The question here is at which biaxial strain in the (0001) plane the density of Ir (hcp) reaches 23.6 g/cm³, within 0.1 g/cm³, and we answer it with MEAM calculations in LAMMPS. The settings open to us are -3, -2, -1 and 0 %, and no runs are possible in between.

At 0 %, the first calculation yields 22.5 g/cm³.

Our current value is too low. Physics points the way here: stretching a crystal usually lowers its density. Following that, we moved to -2 % and obtained 23.2 g/cm³.

Drawing a straight line through the last two results puts the target near -3.1 %, so we run at -3 %, the closest setting available, and get 23.6 g/cm³.

That is close enough to the target of 23.6 g/cm³, and no further runs are needed.